We determine at what pressure the band gap of BaTi2PbO6 (Amm2) comes to 1.93 eV within a tolerance of 0.02 eV. The calculations are carried out with AM05 in Quantum ESPRESSO 7.5. All calculations start from crystal structures that had been relaxed beforehand with PBEsol. Within the present set of calculations, the setting can take only the values 0, 5, 10 and 20 GPa, and values in between are not accessible.

Starting at 0 GPa, we obtain 2.25 eV. The extreme setting used in the first run produced a value that was too high, which leaves only one side of the range open. The run with 10 GPa follows and gives 1.93 eV. The target of 1.93 eV is thus met within the tolerance, which concludes the search.